Using VASP with HSE06, we calculate the shear modulus of one candidate at a time until one of the 9 crystals of space group I-4 comes within 0.90 GPa of 11.25 GPa. Before starting, it helps to look at what is already known. The formation energy of each candidate has been calculated before and is given below.

```
candidate,formation energy (eV/atom)
Mg2SiSnAs4,-0.4064
Cd2SiGeP4,-0.2101
Cd4TeSeS2,-0.6915
AlCdAgHgTe4,-0.4651
GaInCdSiAs4,-0.3118
Ga4Si2SeS,-0.3105
Mg2SiPbP4,-0.3237
Al2CuAuSe4,-0.7148
CaMgInAgSe4,-1.1091
```

Among crystals of space group I-4, a higher formation energy has mostly gone with a higher shear modulus in earlier results. This tells us where to look first. Our first calculation is for Al2CuAuSe4, with a result of 24.51 GPa. To bring the result down, we pick a crystal with a lower formation energy, namely CaMgInAgSe4 at -1.1091 eV/atom. The calculation gives 10.76 GPa. So this crystal fits the target within the tolerance, and we stop here.